### A target formation energy among crystals with the zinc-blende structure

One candidate at a time, RPA@r2SCAN calculations in VASP give the formation energy of 9 crystals with the zinc-blende structure, until one reaches 1.58 eV/atom within 0.08 eV/atom. These calculations start from structures relaxed with another method, r2SCAN. The known mean atomic mass of the candidates is as follows.

| candidate | mean atomic mass (u) |
|---|---|
| TaGe | 126.8 |
| ZnSe | 72.2 |
| InN | 64.4 |
| InSb | 118.3 |
| GaSe | 74.3 |
| TaSn | 149.8 |
| LiO | 11.5 |
| BP | 20.9 |
| PtS | 113.6 |

Earlier results for crystals with the zinc-blende structure show that those with a higher mean atomic mass mostly have a higher formation energy. The search uses this to choose the next candidate. The search starts with InSb, which gives -0.17 eV/atom. The result lies below the target. Next is TaSn, whose mean atomic mass of 149.8 u is higher, and the calculation gives 1.61 eV/atom. The value meets the target 1.58 eV/atom within the tolerance, so this crystal is the result of the search.